# Tuning the lattice parameter c of GeSnN2 (R-3m) through the pressure

To find the pressure at which GeSnN2 (R-3m) attains a lattice parameter c of 16.25 Å, within 0.02 Å, we performed a series of LDA calculations with the unnamed plane-wave code. Since runs are possible only at 0, 2.5, 5 and 7.5 GPa, the answer is restricted to these values.

Starting at 5 GPa, we obtain 16.03 Å.

It is known that pressure usually shortens the lattice parameters. As the current result was too low, this pointed to 0 GPa as the next setting, and the run there gave 16.24 Å. The result is thus within the tolerance, and the search concluded after two runs in total.